Matching a target minimum direct gap within crystals of three elements

Among 9 crystals of three elements, I searched for one with a minimum direct gap of 3.6 eV, to within 0.1 eV, calculating candidates one by one with HSE06@PBE in GPAW. The crystal structures were relaxed beforehand with PBEsol, not with the method used here.

Below are the candidates with their known mean atomic mass.

| candidate | structure | mean atomic mass (u) |
|---|---|---|
| HfSnO3 | P4mm | 69.04 |
| Al2SbAs | C222 | 62.66 |
| InOF | Fddd | 49.94 |
| NaAlS2 | I4_1/amd | 28.52 |
| Zr3HfSe8 | Pm | 90.33 |
| SnPbF4 | R-3m | 66.98 |
| PbICl | half-Heusler | 123.18 |
| NaPF4 | Cmcm | 21.66 |
| Pb8Te7S | Pmmm | 161.43 |

In earlier results for crystals of three elements, the mean atomic mass and the minimum direct gap mostly move in opposite directions, with a higher mean atomic mass usually meaning a smaller minimum direct gap. This guides my choice.

The first run, on Al2SbAs, gives 1.7 eV.

To bring the value up I go to a lower mean atomic mass: NaAlS2 at 28.52 u gives 3.5 eV.

The result is close enough to 3.6 eV, which makes this the crystal I was after.